Sought is the biaxial strain in the (010) plane at which TaNbIn2O8 (P2) has a minimum direct gap of 5.31 eV (within 0.02 eV). Calculations with HSE06@PBE in GPAW are used for this. The crystal structures had been relaxed with PBEsol before these calculations. No settings other than -2.4, -1.2, 0, +1.2 and +2.4 % are accessible for the runs.

A first run at −2.4 % gives 5.56 eV. Too high a value was returned by the first run, made at an extreme setting. This left settings on a single side, of which −1.2 % was taken next. It gave 5.53 eV. The last step went the right way but not far enough, so 0 % is tried next. It gives 5.48 eV. The direction was right, but the step was too short. A run further on, at +2.4 %, gives 5.17 eV. A straight line through the last two runs reaches the target at about +1.3 %. The nearest available setting, +1.2 %, gives 5.32 eV. Since the tolerance is satisfied, the search stops at this point, after five runs.